## Mean nearest-neighbour distance of ZnS (wurtzite) as a function of share of S replaced by Se

For ZnS (wurtzite), the share of S replaced by Se is varied until the mean nearest-neighbour distance is within 0.01 Å of 2.44 Å. The runs use PBEsol in the unnamed code. The available settings are limited to 0, 16.7, 50, 83.3 and 100 %.

A first run at 16.7 % yields 2.33 Å. The value is too low. A single run gives no direction, so a second run follows at 83.3 %, giving 2.39 Å. The last step went the right way but not far enough, so the next run is at 100 %. It gives 2.44 Å. The result lies close enough to the target of 2.44 Å, so no further run is needed.